Matching a target band gap within crystals of three elements

We search 13 crystals of three elements for a band gap of 0.439 eV within 0.100 eV, computing one candidate at a time with AM05 in Quantum ESPRESSO. The structures come from an earlier relaxation with PBEsol, not with the method used here. Here is the known mean atomic mass of each candidate.

```
candidate  structure  mean atomic mass (u)
CoNiRu2         P2/m                 79.94
Al10Cu4Ru       R-3m                 41.67
GaIn2N3         Immm                 56.90
CdSnO3           R-3                 55.82
Cu4Te3Se       P-6m2                 89.49
SrMnO3        C222_1                 38.11
MgZnO2          P3m1                 30.42
YAlO3           R-3c                 32.78
FeNi4Pd        P-3m1                 66.17
Ti4Si3Ge        P2/m                 43.54
Sc2GaN3         Immm                 33.61
LuTaO4         P-4m2                 69.99
MnCoNi2         Pmm2                 57.81
```

We pick candidates with a simple rule that holds for crystals of three elements: a higher mean atomic mass usually comes with a smaller band gap. The search begins with Al10Cu4Ru. The calculation yields a band gap of 0.000 eV. The value is too low. Next is SrMnO3, whose mean atomic mass of 38.11 u is lower, and the result is 0.372 eV. That matches the target of 0.439 eV, and the search ends after two runs.